We sought the strain along [001] under uniaxial stress at which the uniaxial stress of Si2SnO6 (C2) reaches 1.2 GPa within 0.1 GPa, using PBEsol calculations in VASP 6.6.1. Calculations are available only at the following settings: -2, -1, +1 and +2 %.

We began at −1 %, which yields −0.6 GPa.

Because more stretching needs more tensile stress, a value that is too low indicates on which side the target lies. The next run was therefore made at +2 % and yielded 1.2 GPa.

This lies within the tolerance of the target value, and the search therefore stops here.